# Selection among crystals of space group R3m by formation energy

This search looks for a crystal with a formation energy of -2.141 eV/atom, within 0.070 eV/atom, among 13 crystals of space group R3m. Each candidate is calculated separately with MACE-MPA-0+D3(BJ) as implemented in MACE. For each candidate, the volume per atom from earlier calculations is given in the following table.

| candidate | volume per atom (Å³) |
|---|---|
| Al6GaSb7 | 28.895 |
| InCdSbS | 30.014 |
| Al3GaSbAs3 | 24.073 |
| InSbTe2Se | 29.026 |
| Mg2ZnCdO4 | 10.447 |
| MgCd4Te2Se3 | 30.826 |
| Zn2Al2CdO6 | 11.268 |
| Al6GaP7 | 20.156 |
| CsClO3 | 20.438 |
| Al6GaAs7 | 22.781 |
| MgZn2CdO4 | 13.096 |
| BiSbSe3 | 27.289 |
| MgCdSe2 | 27.478 |

Earlier results show that for crystals of space group R3m the formation energy is mostly higher when the volume per atom is larger. The choice of candidates follows this trend.

The first calculation, for MgCdSe2, gives -0.909 eV/atom. This is above the target, so a crystal with a smaller volume per atom is taken next: MgZn2CdO4, with a volume per atom of 13.096 Å³. It gives -1.753 eV/atom. The result is too high. The next candidate therefore has a smaller volume per atom: Mg2ZnCdO4, at 10.447 Å³, which gives -2.127 eV/atom. The value is within the tolerance of the target, so this is the crystal that was looked for, and three runs were needed.